We're looking among 10 films that contain silver for one with a work function of 4.709 eV, to within 0.050 eV. We work through them one by one, using PBE in Quantum ESPRESSO 7.5. For each candidate, the mean nearest-neighbour distance is already known from earlier calculations, as shown in the table.

```
candidate            crystal structure                     film  mean nearest-neighbour distance (Å)
Al3CuAg(11-20)                    P3m1                    6.4 Å                               2.5612
LiAg(001)                     I4_1/amd                    7.5 Å                               2.7823
Li2Ag3Pb5(110)                       –  13 Å, Li at the surface                               3.0657
Cu2Ag(0001)                          –   7 Å, Cu at the surface                               2.7132
NiCu2Ag(10-10)                   P-3m1                    9.2 Å                               2.5148
In3NiAg(11-20)                    P3m1                    9.3 Å                               2.7018
LiGaAgPTe(110)                       –  10 Å, Ag at the surface                               2.5564
Cu3Ag2Au3Sb4(10-10)                  –  11 Å, Ag at the surface                               2.6586
VAg3(111)                   Cu3Au type                    4.8 Å                               2.7981
Ca2Ag7(001)                       Cmcm                    7.1 Å                               2.9383
```

In films that contain silver, the trend from earlier results is that the work function is mostly smaller where the mean nearest-neighbour distance is larger. We'll let that guide the choice. First up is Cu3Ag2Au3Sb4(10-10): 4.479 eV. Since the result is below the target, we pick Al3CuAg(11-20) with its smaller mean nearest-neighbour distance of 2.5612 Å. That gives 4.430 eV. So Al3CuAg(11-20) took us further from the target, even though mean nearest-neighbour distance said otherwise. Mean nearest-neighbour distance is only a rough guide, and the search continues. Since the result is below the target, we pick NiCu2Ag(10-10) with its smaller mean nearest-neighbour distance of 2.5148 Å. That gives 4.720 eV. This one meets the target of 4.709 eV within the tolerance, which makes it the crystal we were after.